Selecting a crystal with a target volume per atom from crystals of space group P-4m2

The question addressed here is which of 10 crystals of space group P-4m2 has a volume per atom of 39.9 Å³, within 0.5 Å³. The volume per atom is calculated with r2SCAN in the unnamed plane-wave code for one candidate at a time. Already known for each candidate is the mean atomic mass, which the following table lists.

```
candidate  mean atomic mass (u)
B2BiAs                    76.38
NaTlS2                    72.87
B2BiSb                    88.09
Cd2TeO                    92.10
Ga3InAs4                  77.96
Cd2SeO                    79.95
In4SbAs3                 100.73
NaTlTe2                  120.64
Cd2SO                     68.22
MgGeSb2                   85.11
```

Among crystals of space group P-4m2, a higher mean atomic mass has mostly gone together with a larger volume per atom in earlier results, which provides a guide for the search.

Starting with In4SbAs3, the calculation gives a volume per atom of 30.1 Å³. The result is too low, so a candidate with a higher mean atomic mass is needed, and NaTlTe2, at 120.64 u, gives 39.9 Å³. With this result, the crystal in question is identified as the one that was sought, after two runs in total.